Goal: a mean nearest-neighbour distance of 2.3635 Å ± 0.0007 Å for CoPt2RuSi4 (Pm), by varying the pressure. Calculations: MACE-MPA-0, MACE. The calculations can be run at 0, 1.5, 3, 4.5 and 6 GPa and at no other setting.

First, at 0 GPa, the result is 2.3679 Å. Because pressure usually brings the atoms closer together, a value that is too high calls for 3 GPa. Result: 2.3600 Å.

A straight line through the last two runs reaches the target near 1.7 GPa. The nearest available setting, 1.5 GPa, gives 2.3639 Å. This is within the tolerance of the target, so the search ends.

Each run described so far appears below, first to last.

```
pressure (GPa),mean nearest-neighbour distance (Å)
0,2.3679
3,2.3600
1.5,2.3639
```